The aim here is to find the biaxial strain in the (001) plane at which Mg3Zn2Cd3O8 (Pmm2) has a volume per atom of 11.155 Å³, to within 0.040 Å³. The runs were done with r2SCAN in VASP. Calculations are available only at the following settings: -3, -1.5, 0, +1.5 and +3 %.

The search begins at -3 %, which gives 10.559 Å³. The value so far is too low. Since stretching a crystal usually gives it more volume, the next setting to try is 0 %, which gives 10.929 Å³. A straight-line estimate through the last two runs lands at about +1.8 %. Since +1.5 % is the nearest available setting, that was run next, giving 11.131 Å³. The search is finished: the result lies within the tolerance, reached in three runs.

All runs mentioned so far are collected in the following table, in the order they were carried out.

| strain (%) | volume per atom (Å³) |
|---|---|
| -3 | 10.559 |
| 0 | 10.929 |
| 1.5 | 11.131 |